# Reaching a wanted in-plane stress in K4Li2AsP (Amm2): a scan of the biaxial strain in the (001) plane

Using PBE in VASP 6.6.1, we search for the biaxial strain in the (001) plane that gives K4Li2AsP (Amm2) an in-plane stress of -1.1 GPa, within 0.1 GPa. The choice is limited to -3, -1.5, +1.5 and +3 %, because runs were possible only at these settings.

Starting at +1.5 % gives a value of 0.5 GPa.
Up to this point the value was too high. It is known that more stretching needs more tensile stress, so the search moved to -1.5 % and obtained -0.5 GPa.
A straight line through the last two runs reaches the target at about -3.3 %. The nearest available setting is -3 %, which gives -1.2 GPa.
With -1.2 GPa at -3 %, the target is met after three runs.